## Screening crystals of space group C2/m for a target Fermi velocity

I search 8 crystals of space group C2/m for a Fermi velocity of 11.51 ×10⁵ m/s, within 0.30 ×10⁵ m/s, calculating each candidate in turn with LDA in SIESTA.

The table gives the volume per atom of each candidate, taken from earlier calculations.

```
candidate  volume per atom (Å³)
ZnNiPt2                  13.174
In2Ag                    20.909
CdNiPt2                  14.329
InNiPt2                  14.687
TiNbMo2                  15.623
CuSn3                    22.241
MnCoPd2                  12.895
GaAlSb2                  22.652
```

The choice follows what earlier results show for crystals of space group C2/m, namely that the Fermi velocity tends to rise with the volume per atom. First I calculate MnCoPd2 and get 2.65 ×10⁵ m/s. The result is below the target. Next is CuSn3, with a larger volume per atom of 22.241 Å³, which gives 11.61 ×10⁵ m/s. That matches the target of 11.51 ×10⁵ m/s within the tolerance, and I stop after two runs.